Which of 10 crystals that contain tellurium has a formation energy of −0.39 eV/atom, within 0.02 eV/atom? The formation energy is computed one candidate at a time with PET-OMat-S+D3(BJ) in UPET 0.3.1.

Known mean atomic mass of each candidate:

```
candidate     structure  mean atomic mass (u)
InSbTe2S            R3m                 104.8
GaAgTeS      I2_12_12_1                  84.3
ZnTe             P6_3mc                  96.5
HgCdTe2             R3m                 142.1
GaIn5Te3Se3          Cm                 105.3
Zn3TeSeS           P3m1                  72.5
Mo2TeSe2S            Pm                  84.9
CaSc2Te2Se2        P2/m                  77.6
ZnHg4Te5           Imm2                 150.6
Al3Ga5Te8          P3m1                  90.6
```

For crystals that contain tellurium, previous calculations show mean atomic mass and formation energy mostly rising together: a higher mean atomic mass, a higher formation energy. The choice follows from that. I started with InSbTe2S. Its formation energy comes out as −0.23 eV/atom. Above the target. A lower mean atomic mass is tried with ZnTe (96.5 u), which gives −0.39 eV/atom. This crystal fits, so the search stops.